The biaxial strain in the plane normal to [001] at which Y (hcp) reaches the wanted volume per atom

The question was at which biaxial strain in the plane normal to [001] the volume per atom of Y (hcp) reaches 30.42 Å³, to within 0.04 Å³. I've tried to answer it with PBEsol calculations in the unnamed code. Bear in mind that the only settings available for runs are -2.5, -2, -1.5, 0, +0.5, +1, +1.5, +2, +2.5 and +3 %.

At 0 %, the starting point, the result was 31.38 Å³. Because stretching a crystal usually gives it more volume, a value that is too high tells you which side of the range to search. I therefore went to −1.5 % and got 30.72 Å³.

Fitting a straight line to the last two runs points to about −2.18 %. The run at −2 %, as close to that as the settings allow, gave 30.50 Å³. Still short of the target, though heading the right way, so I pushed on to −2.5 % and got 30.28 Å³. So the search ends without a match. The target, 30.42 Å³, falls between the results for the neighbouring settings −2.5 % and −2 %, and neither is within the tolerance. The closest result is 30.50 Å³, for −2 %. On a straight line between the two, the target would be met at about −2.18 %.